### Candidates with a given shear modulus from crystals that contain tin

For 9 crystals that contain tin, the question is which one has a shear modulus of 41.72 GPa, give or take 3.00 GPa. The shear modulus of each candidate is calculated in turn with r2SCAN in the unnamed plane-wave code. For each candidate, the mean nearest-neighbour distance is already known from earlier calculations:

| candidate | structure | mean nearest-neighbour distance (Å) |
|---|---|---|
| TiSnO4 | Pmmm | 1.9899 |
| GeSnO4 | P2_1/c | 1.9114 |
| Hf3Sn3N8 | P-6 | 2.0340 |
| SiGe6Sn4C | Cm | 2.3129 |
| Si2Ge3Sn | Cmc2_1 | 2.4361 |
| MnNi2Sn | Heusler | 2.6068 |
| InSn | NiAs type | 3.0818 |
| Zr2SnC | P6_3/mmc | 2.5114 |
| Ca6SiSnN2 | Fm-3m | 2.6181 |

The choice of candidates follows a pattern seen in earlier results for crystals that contain tin: a larger mean nearest-neighbour distance mostly comes with a lower shear modulus.

The first candidate is MnNi2Sn, and its shear modulus comes out as 46.85 GPa. That is too high, so a crystal with a larger mean nearest-neighbour distance comes next: Ca6SiSnN2, with 2.6181 Å. It gives 39.69 GPa. The search ends here, since this crystal meets the target of 41.72 GPa.